At which strain along [0001] under uniaxial stress does the mean nearest-neighbour distance of Hf2TlC (P6_3/mmc) reach 2.4913 Å, to within 0.0020 Å? Calculations with PET-OMAD-S in UPET are used to find out. Only the settings -3, -1.5, 0, +1.5 and +3 % are available for calculation.

The search starts at 0 %. The result there is 2.4731 Å. The value so far is too low. Since stretching a crystal usually moves its atoms apart, the next setting to try is +1.5 %, which gives 2.4815 Å.

A linear estimate from the last two runs puts the target at roughly +3.2 %. We therefore run at +3 %, the closest available setting, and obtain 2.4903 Å. The value lies inside the tolerance, so the search finishes with three runs.